## Selecting a crystal with a set bulk modulus from crystals with the cubic perovskite structure

The search covers 11 crystals with the cubic perovskite structure and looks for a bulk modulus of 162 GPa within 6 GPa. Each candidate is calculated in turn with PBEsol in GPAW. The table lists the formation energy for each candidate, taken from earlier calculations.

```
candidate  formation energy (eV/atom)
CsSrI3                          −1.82
KCdF3                           −2.39
RbCdBr3                         −1.33
RbMnF3                          −2.47
LiSrH3                          −0.56
BaVO3                           −2.74
CsCdF3                          −2.44
CsScCl3                         −2.03
CsPbI3                          −1.17
RbGeI3                          −0.97
KNiF3                           −2.17
```

Among crystals with the cubic perovskite structure, earlier results show that a higher formation energy mostly goes with a lower bulk modulus. This guides the choice of candidates.

Starting with CsPbI3, the result is 17 GPa. Since the value is too low, the next candidate is RbMnF3, whose formation energy is lower (−2.47 eV/atom). Result: 70 GPa. This is too low, so the next candidate has a lower formation energy: BaVO3, with −2.74 eV/atom. It gives 188 GPa. The search ended without a match. Based on the results so far and the search rule, the wanted crystal should have a formation energy between −2.74 eV/atom and −2.47 eV/atom, but no untried candidate falls in that range. The closest result was that of BaVO3, at 188 GPa.